Matching a wanted band gap within crystals that contain gallium

Among 9 crystals that contain gallium, one with a band gap of 0.36 eV (tolerance 0.05 eV) is sought. Each candidate is calculated separately, PBEsol+SOC in GPAW 26.7.0. Structures were relaxed beforehand with PBE.

The table lists the mean atomic mass, known beforehand, for each candidate.

\begin{tabular}{lrr}
\hline
candidate & structure & mean atomic mass (u) \\
\hline
Ga4As3P & Amm2 & 67 \\
AlGaIn2As4 & P-4m2 & 78 \\
Sc3GaN4 & Cmmm & 33 \\
GaPt3 & Cu3Au type & 164 \\
ScGaN2 & R-3m & 36 \\
Ta3Ga & Pm-3n & 153 \\
AlGaIn2Sb4 & P-4m2 & 102 \\
Al2GaInP4 & P-42m & 45 \\
GaAlN2 & P3m1 & 31 \\
\hline
\end{tabular}

For crystals that contain gallium, earlier results link mean atomic mass and band gap: where the mean atomic mass is higher, the band gap is mostly smaller. This sets the order of the search. The first candidate is Sc3GaN4. Its band gap comes out as 0.45 eV. To bring the value down, Al2GaInP4 is chosen for its higher mean atomic mass (45 u). Result: 1.36 eV. Al2GaInP4 does not follow the trend in mean atomic mass and moves away from the target. Proceeding with the remaining candidates. To bring the value down, AlGaIn2As4 is chosen for its higher mean atomic mass (78 u). Result: 0.00 eV. From the last two results on a straight line, the target lies at about 69 u in mean atomic mass. The run on Ga4As3P (67 u) gives 0.33 eV. The result is close enough to 0.36 eV, and the search ends with this crystal.